Using PBE+D3(BJ) in VASP, we search for the strain along [100] under uniaxial stress that brings the volume per atom of Pt4Te2Se3S3 (Pm) to 20.477 Å³, accepting any result within 0.040 Å³. The calculations can be done at 0, +1.5, +3 and +4.5 % and at no other settings.

Our first calculation was done at 0 %. It gives 19.960 Å³. Our current value was too low. Physics helps here: stretching a crystal usually gives it more volume. That fixes the side of the next setting, +3 %, and the run there gave 20.366 Å³. A linear estimate from the two most recent runs gives about +3.8 %. The nearest available setting is +4.5 %, which yields 20.577 Å³. No available setting meets the tolerance. The neighbours +3 % and +4.5 % bracket the target of 20.477 Å³, yet both miss it. Of the two, +4.5 % comes closest with 20.577 Å³, and interpolating linearly between them puts the target near +3.8 %.